At which biaxial strain in the (001) plane does the mean nearest-neighbour distance of NbWSi2Ge2 (C2/m) reach 2.638 Å, to within 0.002 Å? Calculations with LDA in SIESTA 5.4.2 are used to find out. The choice of settings is limited to -1.6, -0.8, 0, +0.8 and +1.6 %, and no further values can be calculated.

At 0 %, the starting point, the result is 2.648 Å. So far the result is too high. Given that stretching a crystal usually moves its atoms apart, the setting on the side indicated is -1.6 %, and it yields 2.628 Å. A straight line through the last two runs reaches the target at about -0.80 %. The nearest available setting is -0.8 %, which gives 2.639 Å. That is close enough to the target to count, and the search ends here.